### Finding a target substitution energy among point defects in crystals that contain oxygen

We look among 10 point defects in crystals that contain oxygen for one with a substitution energy of -2.76 eV, within 0.30 eV. The substitution energy is calculated with PBEsol in the unnamed plane-wave code, one candidate after another. The following table gives the change in volume per atom for each candidate. All values come from earlier calculations.

| candidate | crystal structure | defect | change in volume (%) |
|---|---|---|---|
| VO2 | P4_2/mnm | Ag-doped, cell of 24 atoms | 5.6 |
| SnO2 | P4_2/mnm | N-doped, cell of 48 atoms | 0.5 |
| Si2N2O | Cmc2_1 | Se-doped, cell of 60 atoms | 1.1 |
| MgCdSiSnO6 | R3 | Sb-doped, cell of 40 atoms | 5.2 |
| AlAsN2O | Cc | Hg-doped, cell of 30 atoms | 2.4 |
| LiNbO3 | R3c | Br-doped, cell of 40 atoms | 5.5 |
| Mg3Zn2CdO6 | P31m | Ga-doped, cell of 36 atoms | 0.5 |
| InBiO3 | R3c | Ti-doped, cell of 40 atoms | -2.7 |
| Ti2O | CdI2 type | F-doped, cell of 27 atoms | 0.8 |
| Y2CN2O2 | P6_3/mmc | B-doped, cell of 42 atoms | 0.3 |

Earlier results for point defects in crystals that contain oxygen show that those with a larger change in volume per atom mostly have a higher substitution energy. We use this to guide the choice among the candidates.

The search opens with Se-doped Si2N2O, which gives 4.69 eV. This is too high, so the next candidate should have a smaller change in volume per atom. We take Ti-doped InBiO3, with a change in volume per atom of -2.7 %, and obtain -2.79 eV. Since the result falls within the tolerance, the search ends with this crystal.